We look for the pressure at which BaTe (rock salt) has a minimum direct gap of 2.87 eV, within 0.01 eV, using G0W0@PBE calculations in VASP 6.6.1. A relaxation with PBEsol preceded these calculations and fixed the structures. Calculations are available only at the following settings: 0, 0.5, 1 and 2 GPa.

The first run, at 0.5 GPa, gives 2.82 eV. The value is below the target, but the direction is not yet known, so we try 0 GPa. This gives 2.87 eV. The result is close enough to the target of 2.87 eV, and the search stops here.